Using PBE in VASP 6.6.1, I calculate the effective electron mass of 11 crystals that contain germanium one at a time until one reaches 0.234 mₑ within 0.010 mₑ. I list below the known band gap of the candidates, as obtained in earlier calculations.

\begin{tabular}{lr}
\hline
candidate & band gap (eV) \\
\hline
Si3GeSn4O16 (Pmm2) & 1.705 \\
LiGe2BiO6 (P4/mmm) & 0.516 \\
Li4Hf2SiGeO10 (P-4m2) & 4.514 \\
Ge3SnO8 (Cmmm) & 0.840 \\
GeCO4 (F-43m) & 3.150 \\
Si2Ge3SnN8 (P1) & 1.782 \\
CsGeI3 (P4/mbm) & 0.634 \\
Ge2SnTe2S (Cm) & 0.603 \\
SiGeO4 (P2/c) & 2.908 \\
Si2Ge2SN4O (Cm) & 3.317 \\
Ge6Sn3Te3Se2S4 (Cm) & 0.384 \\
\hline
\end{tabular}

I choose the next candidate using a trend seen earlier for crystals that contain germanium: where the band gap is larger, the effective electron mass is mostly larger as well.

My first run is for GeCO4, and the result is 0.544 mₑ. Above the target. A crystal with a smaller band gap comes next, CsGeI3 with 0.634 eV, giving 0.114 mₑ. A linear estimate from the last two results gives a band gap of roughly 1.336 eV. The closest remaining candidate is Si3GeSn4O16 (1.705 eV), which yields 0.242 mₑ. This meets the target: Si3GeSn4O16 has 0.242 mₑ, found in three runs.